Which of 12 crystals that contain magnesium has a band gap of 4.03 eV, within 0.10 eV? Band gap is calculated for one candidate at a time with r2SCAN in GPAW.

Earlier calculations give the following mean nearest-neighbour distance for each candidate.

| candidate | structure | mean nearest-neighbour distance (Å) |
|---|---|---|
| LiMg | CsCl type | 2.9772 |
| Mg3CdO4 | Pm-3m | 2.1975 |
| SrMgTeSe | R3m | 2.9669 |
| Mg3ZnS4 | P-43m | 2.3892 |
| MgGeSb2 | R-3m | 2.8929 |
| MgSn2Pb3Se6 | P3m1 | 2.9781 |
| MgTiO3 | R-3 | 1.9044 |
| CaMg2BiAs | P3m1 | 2.8269 |
| Mg2GaAgSe4 | Pmn2_1 | 2.4824 |
| LiMgPtSn | F-43m | 2.7934 |
| MgAuSb | half-Heusler | 2.8068 |
| MgO | CsCl type | 2.2749 |

For crystals that contain magnesium, earlier results indicate that the band gap is mostly smaller where the mean nearest-neighbour distance is larger. Candidates are selected accordingly. MgGeSb2 is calculated first. Result: 0.00 eV. The result falls short of the target. The next choice, MgTiO3, has a smaller mean nearest-neighbour distance of 1.9044 Å and gives 4.04 eV. This is the crystal being searched for, and the search ends.